Finding the biaxial strain in the (001) plane that sets the volume per atom of CaZrC4 (P-1)

The task is to find the biaxial strain in the (001) plane at which CaZrC4 (P-1) has a volume per atom of 13.38 Å³, within 0.02 Å³. Each trial is a MACE-MPA-0 calculation in MACE 0.3.16. Runs are available at 0, +1.2, +2.4 and +3.6 % only, so the answer must be sought among these settings.

Starting at 0 %, the result is 13.06 Å³.

It is known that stretching a crystal usually gives it more volume. With the present result too low, that points us towards +1.2 %, and the calculation there gives 13.19 Å³.

A straight line through the last two runs reaches the target at about +3.0 %. The nearest available setting is +2.4 %, which gives 13.29 Å³.

From a linear estimate, about +3.5 % should hit the target. The closest available setting is +3.6 %, and its result is 13.39 Å³.

This meets the target of 13.38 Å³ within the tolerance, and the search ends after four runs.